## Choice of biaxial strain in the (110) plane for a required refractive index in Hg2IBr (I4mm)

We need the biaxial strain in the (110) plane that brings the refractive index of Hg2IBr (I4mm) to 2.75, within 0.01. Runs are made with PBEsol in VASP. We can run at 0, +1, +2 and +3 % and at no other setting.

Run 1 at +3 % gives 2.72. The first run used a setting at the end of the range. Its result was too low. Only settings on one side remain. The next run uses +1 %. It gives 2.78. By a straight line through the last two results, the target lies at about +2.0 %. Closest setting: +2 %. It gives 2.75. The result is close enough to 2.75. The search ends here, after three runs.